Using optB88-vdW in CP2K 2026.2, I looked for the strain along [0001] under uniaxial stress at which the mean nearest-neighbour distance of TaCrWC (P-3m1) equals 2.2962 Å to within 0.0009 Å. The settings available to me were limited to -2.4, -1.2, 0, +1.2 and +2.4 %.

I started at 0 % and got 2.2856 Å.

So far the value was too low. It is well established that stretching a crystal usually moves its atoms apart, so the next setting to try was +1.2 %, and it gave 2.2906 Å.

The linear estimate from the last two runs is about +2.5 %. The nearest setting I can use is +2.4 %, which gives 2.2956 Å.

This falls within the tolerance, and I stopped there.